## Which of the crystals of space group I4/mmm came closest to the wanted maximum zone-centre phonon frequency without LO shift

Which of 10 crystals of space group I4/mmm had a maximum zone-centre phonon frequency without LO shift of 306 cm⁻¹, within 20 cm⁻¹? To find out, we calculated the maximum zone-centre phonon frequency without LO shift of one candidate at a time, using PBEsol in the unnamed code. The following table shows the mean nearest-neighbour distance for each candidate, taken from earlier calculations.

```
candidate  mean nearest-neighbour distance (Å)
Hf8Cr                                    2.856
Ag3Pt                                    2.825
Ti3C2N                                   2.121
ThCu2Si2                                 2.532
YAg2B2C                                  1.946
V7Fe                                     2.514
NbAl5Pt2                                 2.595
HfRu2Si2                                 2.476
Ti3Cu2                                   2.603
CuRuW2                                   2.679
```

We used a trend seen in earlier results for crystals of space group I4/mmm: those with a larger mean nearest-neighbour distance mostly had a lower maximum zone-centre phonon frequency without LO shift. This guided which candidate we picked. We began with NbAl5Pt2 and obtained a maximum zone-centre phonon frequency without LO shift of 350 cm⁻¹. We were above the target. Following the rule of thumb, we tried CuRuW2, whose mean nearest-neighbour distance of 2.679 Å is larger. The result was 235 cm⁻¹. A straight line through the last two results put the target at a mean nearest-neighbour distance of about 2.627 Å. Of the candidates left, Ti3Cu2 came nearest (2.603 Å), and it gave 298 cm⁻¹. Since this matched the target of 306 cm⁻¹ closely enough, we had found the crystal we wanted.